## Screening crystals that contain calcium for a target formation energy

This search covers 16 crystals that contain calcium. The target formation energy is -3.2438 eV/atom, within 0.0700 eV/atom. Candidates are calculated one after the other with r2SCAN+rVV10 in the unnamed code. Each candidate's mean atomic mass is already available:

| candidate | mean atomic mass (u) |
|---|---|
| CaMgCo4O8 (Amm2) | 31 |
| CaHfAl2O6 (P4/mmm) | 37 |
| CaZnO2 (P-4m2) | 34 |
| Ca2TiSnO6 (Fm-3m) | 34 |
| Sr2Ca2BiSbO (I4mm) | 86 |
| BaCaNCl (R3m) | 57 |
| CaTiO3 (R-3) | 27 |
| CaClF (P6_3/mmc) | 32 |
| Ca2TaBiO6 (P4/mmm) | 57 |
| SrCaNCl (R3m) | 44 |
| Ca2NbBiO6 (Amm2) | 48 |
| CaTi2PbSO5 (Amm2) | 46 |
| Ca2AlAgTe4 (I-42m) | 91 |
| CaMgSi2O6 (C2/c) | 22 |
| CaZnSi2O6 (C2/c) | 26 |
| BaCaTi2O6 (P4mm) | 37 |

For crystals that contain calcium, earlier results link mean atomic mass and formation energy. A higher mean atomic mass mostly comes with a higher formation energy. The choice below follows this. First candidate: Ca2AlAgTe4. Its formation energy comes out at -0.9503 eV/atom. The result is too high. Next is a crystal with a lower mean atomic mass: CaMgCo4O8, with 31 u. It gives -1.8107 eV/atom. Above the target. Next candidate: CaZnSi2O6, with a lower mean atomic mass of 26 u. Result: -2.9257 eV/atom. This is too high. The next choice is CaMgSi2O6, whose mean atomic mass is lower, at 22 u. It gives -3.2469 eV/atom. This crystal is the one sought. The search ends.